Target: a density of 6.73 g/cm³, within 0.30 g/cm³. Candidates: 13 crystals that contain oxygen. Each is calculated in turn with RPBE+D4 in the unnamed code.

The table lists the mean atomic mass of all candidates, known beforehand.

| candidate | structure | mean atomic mass (u) |
|---|---|---|
| FeO | rock salt | 35.9 |
| KTaO3 | cubic perovskite | 53.6 |
| HfO2 | Pnma | 70.2 |
| CO2 | I-42d | 14.7 |
| ZnHgO2 | P4/mmm | 74.5 |
| SrO | rock salt | 51.8 |
| Cu2O | Pn-3m | 47.7 |
| BaO | rock salt | 76.7 |
| CaO | rock salt | 28.0 |
| CoO | rock salt | 37.5 |
| PbO2 | fluorite | 79.7 |
| MnO | rock salt | 35.5 |
| TiO2 | C2/m | 26.6 |

Among crystals that contain oxygen, those with a higher mean atomic mass mostly have a higher density. The search uses this. First candidate: PbO2, with 10.19 g/cm³. This is too high. The next candidate is SrO, whose mean atomic mass is lower, at 51.8 u. It gives 4.91 g/cm³. Linear estimate: a mean atomic mass of about 61.4 u. Nearest remaining candidate: KTaO3, with 53.6 u. Result: 6.83 g/cm³. This is the one that was looked for, with the target of 6.73 g/cm³ met.